The target is a volume per atom of 10.146 Å³ for TiVO4 (Pmn2_1), within 0.006 Å³, and the variable to adjust is the biaxial strain in the (001) plane. Each run was a calculation with PBEsol in Quantum ESPRESSO. For this part of the report, the only settings that could be modelled were 0, +0.5, +1 and +1.5 %.

A first run was made at 0 %, and the result is 10.033 Å³.
It is known that stretching a crystal usually gives it more volume. As the result up to this point was too low, this pointed towards +1 %, which gave 10.107 Å³.
A linear estimate from the last two runs puts the target at roughly +1.53 %, so the next run was at +1.5 %, the closest setting available. It gives 10.143 Å³.
The result is within the tolerance of the target, so the search finished after three runs.

A summary of each run, in the sequence in which they were made, is given in the table below.

```
strain (%)  volume per atom (Å³)
0                         10.033
1                         10.107
1.5                       10.143
```